To find the pressure giving AlIn2SbAs2 (P3m1) a mean nearest-neighbour distance of 2.568 Å (tolerance 0.002 Å), a series of LDA calculations was carried out in GPAW. Runs can be carried out at 0, 1, 2 and 3 GPa, and nowhere in between.

A first run at 0 GPa yields 2.584 Å.

At this stage the result is too high. It is known that pressure usually brings the atoms closer together, so the search moved to 1 GPa, which gave 2.569 Å. The result is within the tolerance, and no further runs are needed.